## Locating the biaxial strain in the (110) plane at which Ba2TiSnO6 (P4/mmm) reaches the wanted density

Goal: find the biaxial strain in the (110) plane at which the density of Ba2TiSnO6 (P4/mmm) reaches 6.33 g/cm³, within 0.01 g/cm³. We run PBE calculations in VASP 6.6.1. The setup allows runs at -1, -0.5, 0, +0.5 and +1 % and at no other settings.

We start at -0.5 % and get 6.46 g/cm³. The value so far is too high. Since stretching a crystal usually lowers its density, the next run moves to +0.5 %, which gives 6.37 g/cm³. From the last two runs a straight line gives roughly +0.94 %. We take +1 % as the nearest setting. Result: 6.32 g/cm³. This meets the target of 6.33 g/cm³, so no further runs are needed.